The question considered here is which of 10 crystals that contain bromine has an effective hole mass of 1.051 mₑ, within 0.040 mₑ. The effective hole mass is calculated for one candidate at a time with LAK in VASP 6.6.1.

For each of the candidates, the band gap is already known from previous calculations and is shown below.

| candidate | structure | band gap (eV) |
|---|---|---|
| K2IBr | P4/mmm | 4.6 |
| CsPbBr3 | Pnma | 3.4 |
| Cs4CaPb3Br12 | Im-3m | 3.1 |
| PbBr2 | P4_2/mnm | 3.2 |
| CsRbPb2Br6 | P4/mmm | 2.4 |
| KHBr2 | I4/mcm | 5.3 |
| CsGeBr3 | cubic perovskite | 1.0 |
| Cs4GePb3Br12 | Im-3m | 2.0 |
| SrPbPBr | Pmm2 | 0.4 |
| Sr3AsBr3 | Pm-3m | 2.0 |

The selection is guided by a trend found earlier for crystals that contain bromine: those with a larger band gap tend to have a larger effective hole mass.

1. Starting with Cs4CaPb3Br12, one obtains an effective hole mass of 0.338 mₑ.
2. A larger band gap is called for, as the last value was too low. For KHBr2, with a band gap of 5.3 eV, the calculation gives 1.066 mₑ.

Its value lies within the tolerance, and this crystal is accordingly the one that was sought. The search required two runs.